We search for the biaxial strain in the (001) plane that brings the mean nearest-neighbour distance of Nb2P5 (Pnma) to 2.4211 Å, with a tolerance of 0.0006 Å. Each run uses SevenNet-0 in SevenNet 0.13.0. The choice of settings is limited to -1, -0.5, 0, +0.5 and +1 %.

The first run, at 0 %, gives 2.4142 Å. So far the result is too low. We know that stretching a crystal usually moves its atoms apart. This points to +0.5 % as the next setting, which gives 2.4176 Å. The linear estimate from the last two runs is about +1.01 %. We use the closest setting, +1 %, and get 2.4211 Å. This falls within the tolerance. The search is complete after three runs.